We look for the pressure that gives Si3GeO8 (P3) a minimum direct gap of 5.716 eV, within 0.010 eV. Each run is an r2SCAN calculation in VASP. Runs were possible at a fixed set of settings only. These were 0, 1.5, 3 and 6 GPa.

A first calculation at 0 GPa gives 5.511 eV.

The first run sat at one end of the range of settings, and its value was too low. That leaves only settings on one side. The next run uses 1.5 GPa. It gives 5.582 eV.

A linear estimate from the last two results points to about 4.3 GPa. We run the closest setting, 3 GPa, and get 5.639 eV.

Fitting a straight line to the last two runs gives about 5.0 GPa. So the next run is at 6 GPa. It gives 5.723 eV.

The target is reached, and the search ends after four runs.